The question is which of 11 crystals that contain sulfur has a Young's modulus of 89.2 GPa, within 2.0 GPa. We calculate the Young's modulus one candidate at a time, with PET-MAD-S 1.6+D3(BJ) in UPET 0.3.1.

For each candidate the volume per atom is known from earlier calculations, and the values are as follows.

```
candidate       structure  volume per atom (Å³)
Zr3HfSn4S16          P2/m                23.231
Bi2Sb2TeSe3S2          Cm                28.093
Ga8Te2Se5S           P3m1                25.412
In4TeSeS2              Cm                29.515
Zn2GeSe2S2           Fmm2                22.358
ZnHgS2               P3m1                22.272
Mg2Ag4Ge2Te5S3         P1                27.188
AlCuSeS                Cc                19.550
Bi6Te3Se4S2           P-1                30.110
NbReMo2S8              Pm                18.011
NbReMo2S8            Imm2                18.069
```

For crystals that contain sulfur, earlier results suggest that where the volume per atom is larger, the Young's modulus is mostly lower. That points us toward the next candidate.

For Mg2Ag4Ge2Te5S3, the first candidate, the Young's modulus is 33.3 GPa. Since the value is too low, we pick a candidate with a smaller volume per atom. That is NbReMo2S8 (Pm), at 18.011 Å³, which yields 89.3 GPa. The search is complete after two runs, since this crystal meets the requirement.